I wanted to find the strain along [001] under uniaxial stress at which B2AsN (P-4m2) has a transverse strain of -0.30 %, give or take 0.03 %, and used r2SCAN in VASP to get there. I can only run the calculations at -1.6, -0.8, +0.8 and +1.6 %, so the answer has to come from one of those settings.

At -1.6 % the first calculation gives 0.36 %.
The current value is too high. I went to -0.8 % because a crystal that is stretched in one direction usually shrinks across it, and that run returned 0.19 %.
From a linear estimate on the last two runs, the target should be at about +1.51 %. I went with +1.6 %, the nearest option, and it gives -0.29 %.
That is within the tolerance, so I stopped there.